# A target bulk modulus among crystals that contain lead

Which of 13 crystals that contain lead reaches a bulk modulus of 40 GPa, within 4 GPa? To answer this, the bulk modulus is computed with WC in SIESTA 5.4.2 for one candidate at a time.

Earlier calculations already provide the volume per atom for every candidate, and these values are collected in the following table.

```
candidate   structure  volume per atom (Å³)
Sr2TiPbO6       Fm-3m                 13.48
In3Pb            Cmmm                 27.29
Ti2SnPbO6        I4mm                 12.72
SrSnPb2        P4/mmm                 30.00
MgHgPb2As4        I-4                 30.07
Ba2ZrPbO6      P4/mmm                 15.33
Sr2ZrPbO6      P4/mmm                 14.77
Pb4TeSe3         Cmmm                 30.25
BaCa2PbSe      P4/mmm                 36.58
Pb2SeS           R-3m                 27.55
ZnPbS2           R-3m                 20.52
CsPbBr2Cl      P4/mmm                 39.31
Pb2SeS         P4/mmm                 27.69
```

The choice is guided by earlier results for crystals that contain lead, where the bulk modulus is mostly lower when the volume per atom is larger.

The search starts with ZnPbS2, and the calculation gives 85 GPa. This is too high, so the next candidate should have a larger volume per atom. The choice is SrSnPb2, whose volume per atom is 30.00 Å³, and it gives 41 GPa. This crystal satisfies the target within the tolerance, which ends the search after two runs.